Looking through crystals of four elements for a set value of elastic constant C13

Using PET-MAD-S 1.6 in UPET 0.3.1, we go through 9 crystals of four elements one at a time, looking for an elastic constant C13 of 47.51 GPa within 4.00 GPa. We start from known values. Earlier calculations give the following mean nearest-neighbour distances:

| candidate | structure | mean nearest-neighbour distance (Å) |
|---|---|---|
| TiVWC | R3m | 2.28 |
| LuCdCuAs2 | P3m1 | 2.60 |
| HfWSiC | R3m | 2.29 |
| ScV2IN2 | P-6m2 | 2.15 |
| Li2MoGeS6 | R-3 | 2.39 |
| Ti4AlBiC2 | P-6m2 | 2.34 |
| AlGaAg2Te4 | P3m1 | 2.64 |
| HfRuWC | P-6m2 | 2.32 |
| Hf2Nb2VC5 | R3m | 2.22 |

Earlier results for crystals of four elements show that those with a larger mean nearest-neighbour distance mostly have a lower elastic constant C13. We use this to guide the choice. We begin with HfWSiC, which gives 150.46 GPa. Since the result is above the target, we pick AlGaAg2Te4, with a larger mean nearest-neighbour distance of 2.64 Å. Result: 29.29 GPa. A linear estimate from the last two results points to a mean nearest-neighbour distance of roughly 2.59 Å. The closest remaining candidate is LuCdCuAs2, at 2.60 Å, which gives 46.19 GPa. This crystal meets the target, and we stop after three runs.